### Effect of thickness of a film with (001) faces on the electron affinity of TiO2 (I4_1/amd)

The thickness of a film with (001) faces at which TiO2 (I4_1/amd) attains an electron affinity of 4.340 eV, within 0.020 eV, is sought through calculations with PBE in Quantum ESPRESSO 7.5. The computed data cover only the settings 4.9, 7.3, 9.7 and 12.1 Å.

A first calculation at 7.3 Å yields 4.694 eV. As the value is too high and the trend unknown, a second run at 9.7 Å yields 4.766 eV. That step moved away from the target, so the search turns to 4.9 Å, with 4.352 eV. As this lies within the tolerance, no further runs are needed. The search took three runs.